The question is which of 12 crystals that contain zinc has a Young's modulus of 210 GPa, within 6 GPa. The Young's modulus is calculated with SevenNet-l3i5 in SevenNet 0.13.0, one candidate at a time. Input data: the formation energy of each candidate, from earlier calculations.

```
candidate           formation energy (eV/atom)
La2ZnSiO6 (P4/mmm)                       -2.72
Zn4TeSeS2 (P-4m2)                        -0.67
Mg2Zn2AgAu (P-6m2)                       -0.27
SrZnO2 (R-3m)                            -2.00
Zn2Hg2SeS3 (P3m1)                        -0.42
MgZrZnRu (F-43m)                         -0.26
Sc2ZnPbO6 (P-6m2)                        -2.12
MgZn2CdO4 (P1)                           -1.61
Mg3ZnO4 (R-3m)                           -2.35
ZnHgSe2 (P3m1)                           -0.42
ZnCd5SeS5 (P2)                           -0.66
Zn2Si2GeO8 (C2/m)                        -1.98
```

Among crystals that contain zinc, a higher formation energy mostly goes with a lower Young's modulus. Earlier results show this. The search uses it as a guide.

The first candidate is MgZrZnRu. Its Young's modulus comes out as 52 GPa.

The last result is too low. A crystal with a lower formation energy is next. This is Mg3ZnO4, with a formation energy of -2.35 eV/atom. It gives 207 GPa.

This crystal matches the target of 210 GPa. The search is complete after two runs.